Calculations with PBE in CP2K, done one candidate at a time, are used to find which of 12 crystals with the Heusler structure has a minimum optical phonon frequency of 83 cm⁻¹ within 3 cm⁻¹. Each candidate's volume per atom, taken from earlier calculations, is shown in the following table.

```
candidate  volume per atom (Å³)
AlOs2Mo                  14.445
TaNbMo2                  16.918
LiCdAg2                  18.078
LiGa2Ir                  14.222
Al2CoRu                  12.677
VAlOs2                   13.620
AlNi2Mo                  12.904
AlNi2W                   12.891
LiCd2Pt                  17.706
NbAlOs2                  14.981
Al2CuRh                  13.588
AgAuPd2                  16.688
```

Within crystals with the Heusler structure, earlier results link a larger volume per atom to a lower minimum optical phonon frequency in most cases, which guides the choice of candidates.

For AlOs2Mo, the first candidate, the calculation gives 173 cm⁻¹.

Too high a value calls for a larger volume per atom. The candidate LiCdAg2, with 18.078 Å³, is calculated next and gives 84 cm⁻¹.

With this result, the crystal sought has been found, and the search stops after two runs.